### A target band gap among crystals of three elements

Problem: which of 12 crystals of three elements has a band gap of 1.412 eV, within 0.080 eV? The band gap is calculated with revPBE in Elk 10.4.9, one candidate at a time. Before these calculations, the structures were relaxed with PBEsol. The mean atomic mass is already known for each candidate and is listed below.

```
candidate	structure	mean atomic mass (u)
AlIn3P4	P-43m	61.9
AlInP2	P-4m2	50.9
CoNiB2	Amm2	34.8
TaNbP2	Imm2	84.0
Ru3W3P2	Pm	114.6
B4AsN3	P-43m	20.0
ScInN2	P4/mmm	46.9
CaMgS2	R-3m	32.1
YMn2Sb2	P-3m1	88.5
NbInO4	P-4m2	45.3
HfWC	P3m1	124.8
NaSnP	P6_3mc	57.6
```

In earlier results for crystals of three elements, the mean atomic mass and the band gap mostly move in opposite directions: a higher mean atomic mass, a smaller band gap. This trend guides the search among the candidates.

1. We start with NbInO4. The result is 2.057 eV.
2. Too high, so a higher mean atomic mass is chosen: AlIn3P4, at 61.9 u. Result: 1.367 eV.

The tolerance is met, and the search ends with this crystal.